**A target minimum direct gap among crystals of four elements**

Our search covers 9 crystals of four elements. The target is a minimum direct gap of 8.96 eV with a tolerance of 0.06 eV. Each step is one calculation with G0W0@PBE in VASP 6.6.1. The crystal structures were relaxed beforehand with PBEsol, a different method from the one used for these values. We start from what is known. The following table lists the mean atomic mass of each candidate.

```
candidate          mean atomic mass (u)
AlGaCu2O4 (P2/m)                     36
KScTi2O6 (P4/mmm)                    28
CsKMgSe2 (P-4m2)                     71
CaMgC2O6 (R-3)                       18
ScAlGaN3 (I4mm)                      31
TiBN2Cl (I-4m2)                      24
Y2ScGaN4 (P-42m)                     44
MgPbSeS (R3m)                        86
NaBiTeSe (R3m)                      110
```

Among crystals of four elements, a higher mean atomic mass has mostly gone with a smaller minimum direct gap in earlier results. This helps us decide which candidate to try.

Our first calculation is for KScTi2O6. The minimum direct gap is 3.26 eV. We are below the target, so the next crystal should have a lower mean atomic mass. CaMgC2O6 fits, with 18 u, and gives 8.98 eV. That is close enough to 8.96 eV, and the search ends with this crystal.